At what biaxial strain in the (001) plane does the density of K2TaVO6 (Amm2) come to 5.59 g/cm³, within a tolerance of 0.01 g/cm³? This is settled by calculations at the PBEsol level in the unnamed plane-wave code. Calculations are, however, available only at -2.25, -1.5, -0.75 and 0 %, so the answer must be drawn from these settings alone.

We begin at -0.75 %, which gives 5.54 g/cm³. -2.25 % is the setting taken next. The reasoning is straightforward: the value is at present too low, and stretching a crystal usually lowers its density. At -2.25 % the calculation gives 5.64 g/cm³. On a linear estimate, the target should be met at approximately -1.50 %. The closest setting on offer is -1.5 %, and there the result is 5.59 g/cm³. With the target met to within the tolerance, nothing further is required.